## Locating the share of In replaced by Al that sets the mean nearest-neighbour distance of GaIn2Sb2P (I-4m2)

We sought the share of In replaced by Al at which the mean nearest-neighbour distance of GaIn2Sb2P (I-4m2) reaches 2.575 Å, within 0.003 Å, using r2SCAN calculations in the unnamed code. The calculations are limited to 0, 25, 50, 75 and 100 %.

We started at 100 % and obtained 2.535 Å. At the end of the range, the first run fell short of the target. This leaves only settings on one side as candidates. We therefore turn to 50 %. It gives 2.566 Å. From the last two runs, a linear estimate puts the target at about 35 %. The run at the nearest setting, 25 %, yielded 2.582 Å. The search ends without a suitable setting. The neighbouring settings 25 % and 50 % bracket the target of 2.575 Å. Both results lie outside the tolerance. The nearer result is 2.582 Å, obtained at 25 %. Linear interpolation places the target at about 36 %.